For TiSi2 (Cmcm), we look for the thickness of a film with (001) faces that brings the surface energy to 1.655 J/m², within 0.003 J/m². The runs are done with PET-OMat-S in UPET. Runs can only be done at 5.3, 7.1, 8.8 and 10.6 Å. Nothing in between is available.

We start at 5.3 Å and obtain 1.725 J/m². With the first run at an extreme setting giving too high a value, there was only one way to go, and 8.8 Å was run next, giving 1.648 J/m². The target lies between the results at 5.3 Å and 8.8 Å, so the next run is at 7.1 Å, between them. It gives 1.656 J/m². The target of 1.655 J/m² is met within the tolerance, and the search finishes after three runs.